The aim is to find, among 14 crystals of space group Imm2, a crystal whose minimum direct gap is 0.787 eV to within 0.100 eV. Candidates were calculated one after another using HSE03 in VASP. The geometries were taken from an earlier relaxation performed with r2SCAN.

Each candidate is listed below together with its known mean atomic mass.

```
candidate   mean atomic mass (u)
Ga2B3AsN4                   30.3
Al5As4P                     46.6
SiGeSn2O8                   38.8
Mg2Cd3O5                    46.6
In5Sb3P2                   100.1
GaIn2SbAs2                  95.2
ZrHfTi2O8                   41.1
Al2InSb3                    89.0
GaIn2Sb3                   110.8
Hf2SiGeO8                   48.8
Al3In2As4P                  64.1
Ga5As4P                     67.9
Cd5TeSeS3                   86.5
Al3Ga2AsP4                  41.9
```

Within crystals of space group Imm2, the mean atomic mass and the minimum direct gap have mostly moved in opposite directions in earlier results, those with a higher mean atomic mass having a smaller minimum direct gap. The next candidate is chosen accordingly.

The value obtained for Al2InSb3, the starting candidate, is 1.358 eV.

To lower the result, a candidate with a higher mean atomic mass is needed. In5Sb3P2, at 100.1 u, gives 0.216 eV.

Linear estimate from the last two points: target at a mean atomic mass of about 94.5 u. Closest remaining candidate: GaIn2SbAs2, at 95.2 u. Result: 0.341 eV.

With three runs completed, the search is closed without a result. The wanted crystal is expected to have a mean atomic mass somewhere between 89.0 u and 95.2 u, according to the results and the rule followed throughout, and no untried candidate meets this condition. The closest value was 0.341 eV, found for GaIn2SbAs2.